## Screening crystals that contain silicon for a target density

This search covers 11 crystals that contain silicon. The aim is a density of 15.3 g/cm³, within 0.4 g/cm³, calculated with PBEsol in VASP, one crystal after another. The table below gives the mean atomic mass, known in advance, for each candidate.

| candidate | structure | mean atomic mass (u) |
|---|---|---|
| Pt2Si | antifluorite | 139 |
| Pt2SiSn | Pmc2_1 | 134 |
| ZrHfSi4 | C2/m | 64 |
| NiRu5Si3Ge3 | Imm2 | 72 |
| Ti2Co2NiSi4 | P3m1 | 43 |
| Ta2Nb2SiN2 | I-4m2 | 86 |
| NbSi6C7 | R3m | 25 |
| HfTaNbSi6 | P2 | 69 |
| Si4Sn | C2/m | 46 |
| Si3Bi4 | P-43m | 131 |
| Zn3SiGe2P6 | C2 | 46 |

The choice follows a trend from earlier results: in crystals that contain silicon, the mean atomic mass and density mostly rise together, so a higher mean atomic mass points to a higher density. We begin the search at NiRu5Si3Ge3, which yields 9.4 g/cm³. Below target, so a higher mean atomic mass is next: Pt2SiSn (134 u) gives 12.8 g/cm³. Too low. We pick Pt2Si with a higher mean atomic mass of 139 u and obtain 15.2 g/cm³. That matches 15.3 g/cm³, and the search ends with this crystal after three runs.